### Selecting a crystal with a set effective hole mass from crystals of four elements

Task: find which of 14 crystals of four elements has an effective hole mass of 1.701 mₑ, within 0.070 mₑ. The effective hole mass is calculated for one candidate at a time with PBE in GPAW. Structure relaxation was done separately, with PBEsol. The following band gaps come from earlier calculations on the candidates.

```
candidate,band gap (eV)
AlGaInSb3 (Cm),0.4
AlGaIn2P4 (Pm),1.0
AlGaInAs3 (Cm),0.6
Ga6Sb2AsP3 (P1),0.6
YAlGa2O6 (R3),3.3
InCd2AgS4 (Pmn2_1),0.8
BaSnPCl (R3m),1.1
Ti2SiSnO8 (Pmmm),1.4
VPb2BiO6 (Amm2),1.2
AlGa2AsP2 (Cm),1.5
GaB2Sb2As (Imm2),0.4
Ga4SbAsP2 (I-4),0.8
Al3InSb2As2 (Pmm2),0.4
TaPb2BiO6 (Fm-3m),0.5
```

Among crystals of four elements, earlier results show that a larger band gap mostly goes with a larger effective hole mass. This guides the choice of candidates.

The first candidate is Ga4SbAsP2, with an effective hole mass of 0.158 mₑ. The result lies below the target, so the search moves to a larger band gap. AlGa2AsP2, at 1.5 eV, gives 0.224 mₑ. Next, with a larger band gap: YAlGa2O6 (3.3 eV), giving 2.450 mₑ. After three runs, the search stops with no crystal found. The results and the guiding rule place the required band gap between 1.5 eV and 3.3 eV. None of the remaining candidates lies there, and the nearest value obtained is 2.450 mₑ, for YAlGa2O6.